This problem asks for the biaxial strain in the (001) plane that brings the volume per atom of ZnCdTe2 (P-4m2) to 31.494 Å³, within 0.040 Å³. Each run is a PW91 calculation in GPAW. The settings for which runs can be made are limited to -3, -2, -1 and 0 %. Values between or beyond these cannot be calculated.

Starting at 0 %, the calculation gives 32.370 Å³.

With the value too high, the choice of the next setting follows from physics: stretching a crystal usually gives it more volume. The run at -1 % gives 32.092 Å³.

A linear estimate from the last two results places the target at about -3.2 %. The closest setting available, -3 %, gives 31.499 Å³.

This result is acceptable within the tolerance, which ends the search.